Which of 11 crystals of space group P6_3 has a band gap of 3.97 eV, within 0.10 eV? The band gap is calculated with PBEsol in VASP 6.6.1, one candidate at a time. For reference, the volume per atom of each candidate, known from previous calculations, is tabulated here.

| candidate | volume per atom (Å³) |
|---|---|
| LaH3O3 | 9.72 |
| KScSiO4 | 16.79 |
| SbBr3 | 33.82 |
| SiGeO4 | 16.62 |
| CsAlSiO4 | 16.11 |
| TiGeO4 | 21.46 |
| SbI3 | 39.54 |
| AgIO3 | 16.12 |
| CsNaBeF4 | 17.75 |
| SbCl3 | 30.16 |
| SnSiO4 | 19.23 |

In earlier results for crystals of space group P6_3, the band gap is mostly smaller where the volume per atom is larger. This was taken as a guide for the search among crystals of space group P6_3.

For AgIO3, taken first, the band gap is found to be 2.01 eV.

To raise the value, LaH3O3 is calculated (volume per atom 9.72 Å³, smaller): 3.96 eV.

With this result the search ends, since this crystal is the one being looked for.